This search goes through 9 crystals of space group P3m1 to find one with a net spin moment per atom of 1.220 μB, within 0.040 μB. Candidates are calculated one by one with LDA, using CP2K 2026.2. The crystal structures were relaxed beforehand with a different method, PBEsol. The table below lists the density of states near the Fermi level for each candidate. These values come from earlier calculations.

| candidate | DOS within 0.2 eV of the Fermi level (states/eV per atom) |
|---|---|
| MnHgTeSe | 0.111 |
| CoCu2Ag | 1.319 |
| MnSiSb2 | 0.453 |
| MnCrAsP | 0.770 |
| MnFeCo | 1.432 |
| CrFeAsP | 1.331 |
| MnNiSbI | 0.552 |
| TiAlN2 | 0.581 |
| ZrCrCN | 0.934 |

The choice is guided by earlier results for crystals of space group P3m1. In these, the crystals with a higher density of states near the Fermi level mostly have a smaller net spin moment per atom.

The first calculation is for CoCu2Ag and gives 0.000 μB. To raise the result, we choose a lower density of states near the Fermi level. The candidate MnHgTeSe (0.111 states/eV per atom) gives 1.232 μB. No further crystals need to be checked, because this result is within the tolerance. This crystal is the one that was looked for.